Which of the crystals of space group C2 has the wanted band gap

Here is how I searched 12 crystals of space group C2 for a band gap of 1.536 eV, within 0.200 eV. The runs used revPBE in GPAW 26.7.0, one candidate at a time. I didn't relax the structures with the method used here. They had been relaxed with PBE beforehand. The mean atomic mass is already known for every candidate. Here it is:

```
candidate	mean atomic mass (u)
TiSiO4	23.32
ZrSiO4	30.55
Si3GeO8	23.74
Al8Cu2PtRu	53.26
TiTaSi3Ge	64.28
TaNbAg2O6	58.56
GaHgTeSe	119.22
HfSiO4	45.10
AlInN2O8	24.82
GaInTeSe	97.78
Cd4P6ICl	66.49
Na2TaNbO6	41.58
```

Earlier results help here. For crystals of space group C2, those with a higher mean atomic mass mostly show a smaller band gap. So the mean atomic mass guides the search.

1. TiSiO4 came first, with a result of 3.853 eV.
2. The result was above the target. So I went to a higher mean atomic mass and chose TaNbAg2O6 (58.56 u). That gave 1.558 eV.

That matches 1.536 eV within the tolerance. This is the one. It took two runs.